The task is to find, among 12 crystals that contain phosphorus, a crystal whose longitudinal speed of sound lies within 0.1 km/s of 4.2 km/s. Candidates are calculated one after the other with PET-OMAD-S in UPET. For every candidate, the mean atomic mass is known in advance. The values are as follows.

```
candidate    structure  mean atomic mass (u)
Ga4SbAsP2        I-42m                  67.2
Ta2PC         P6_3/mmc                 101.2
Sr6GaP5       P6_3/mcm                  62.5
AlGa4P5            I-4                  46.1
Ga3In2As2P3        R3m                  68.2
La4As3P          Pm-3m                 101.4
Ga3AsP2           P3m1                  57.7
SrP              P-62m                  59.3
ZnGeP2           I-42d                  50.0
Al6P5N            P31m                  27.6
Al2AsP          P4/mmm                  40.0
AlIn2Bi2P        I-4m2                 117.6
```

Since earlier results for crystals that contain phosphorus show that those with a higher mean atomic mass mostly have a lower longitudinal speed of sound, the mean atomic mass of each candidate offered a guide to where its longitudinal speed of sound would lie.

The first candidate is Ga3In2As2P3, and its longitudinal speed of sound comes out as 4.8 km/s. The result lies above the target. The next candidate therefore has a higher mean atomic mass: Ta2PC, at 101.2 u, which gives 5.7 km/s. The rule of thumb does not hold for Ta2PC, whose result moved away from the target. Other factors besides the mean atomic mass play a part, and the search goes on. With the value too high, a candidate with a higher mean atomic mass follows. AlIn2Bi2P, whose mean atomic mass is 117.6 u, gives 3.4 km/s. According to a straight line through the last two results, a mean atomic mass of about 111.9 u should meet the target. The closest of the remaining crystals is La4As3P, with 101.4 u, which gives 4.2 km/s. This is the crystal sought, since its result meets the target of 4.2 km/s.